Goal: find the pressure at which the change in volume per atom of ZrHf2TiS8 (P-42m) equals -4.2 % to within 0.3 %. Method: LDA calculations in VASP. Runs can be done at 2.5, 5, 7.5 and 10 GPa, and at no other setting.

The first run, at 10 GPa, gives -7.3 %.

The result of the first run, made at the edge of the range of settings, was below the target. This leaves settings on one side only. Of these, 5 GPa is run next, with the result -4.0 %.

This result is within the tolerance, and the search ends after two runs.

An interpolation between the runs places exactly -4.2 % at about 5.30 GPa.